The search covers 11 crystals that contain carbon, with the aim of finding a density of 13.872 g/cm³ (tolerance 0.400 g/cm³). Candidates were calculated one after another with PET-MAD-S 1.6 in UPET.

The mean atomic mass of each candidate, known beforehand, is listed below.

<table>
<tr><th>candidate</th><th>mean atomic mass (u)</th></tr>
<tr><td>Si2GeC (Pmc2_1)</td><td>35</td></tr>
<tr><td>Hf2CS (P6_3/mmc)</td><td>100</td></tr>
<tr><td>Hf2TaCN2 (Pm)</td><td>96</td></tr>
<tr><td>Hf3TiC4 (P4/mmm)</td><td>79</td></tr>
<tr><td>HfTa2C3 (P-3m1)</td><td>96</td></tr>
<tr><td>Ta2NbMo2C5 (I4/mmm)</td><td>71</td></tr>
<tr><td>Nb4VC2N3 (P-6m2)</td><td>49</td></tr>
<tr><td>Si5Ge4PbC2 (Cm)</td><td>55</td></tr>
<tr><td>MgC2 (I4/mmm)</td><td>16</td></tr>
<tr><td>Sn2CN4 (Pm)</td><td>44</td></tr>
<tr><td>TaSiSnC (P3m1)</td><td>85</td></tr>
</table>

Earlier results for crystals that contain carbon show that those with a higher mean atomic mass mostly have a higher density. This trend guided the choice of candidates. The first candidate is Nb4VC2N3, with a density of 7.554 g/cm³. Since the value falls short of the target, Hf2TaCN2 was taken next because of its higher mean atomic mass of 96 u. The result is 13.851 g/cm³. This crystal is the one sought, and the search ends after two runs.